Which of 13 crystals of space group P3m1 has a minimum direct gap of 0.693 eV, within 0.100 eV? Candidates are calculated one after another with PBEsol in VASP.

Below, the mean nearest-neighbour distance of each candidate is given as found in earlier calculations.

```
candidate  mean nearest-neighbour distance (Å)
Mg4CdS5                                  2.455
Zn2CdTe3                                 2.656
MgZn2Se3                                 2.467
TiHgCO                                   1.939
CdPbTe2                                  2.880
BeSnS2                                   2.267
AlGaBN3                                  1.733
Cd4SiGeO8                                1.882
Zn2HgSeS2                                2.388
CaZnHgTe3                                2.762
ZnCd3Te4                                 2.743
YScO3                                    2.153
MgHgSe2                                  2.601
```

Earlier results for crystals of space group P3m1 show that those with a larger mean nearest-neighbour distance mostly have a smaller minimum direct gap. This guides the choice among the candidates.

Cd4SiGeO8 comes first. Its minimum direct gap is 1.024 eV. Too high a value calls for a larger mean nearest-neighbour distance. The candidate TiHgCO, with 1.939 Å, is calculated next and gives 1.848 eV. Contrary to the rule of thumb, TiHgCO lands further from the target. Other factors besides mean nearest-neighbour distance play a part. With the result too high, BeSnS2 is chosen for its larger mean nearest-neighbour distance of 2.267 Å. It returns 0.667 eV. The search ends here, since this crystal meets the target of 0.693 eV.